At which pressure does the volume per atom of HfTiV4H8 (I-4) reach 7.612 Å³, within 0.030 Å³? We answer this with r2SCAN calculations in VASP. The choice is limited to 0, 4, 8 and 16 GPa, the only settings at which runs can be made.

We start at 0 GPa and get 7.787 Å³.

The value is too high. Since pressure lowers the volume per atom, the next setting to try is 4 GPa, which gives 7.621 Å³.

That is close enough to 7.612 Å³, so we stop.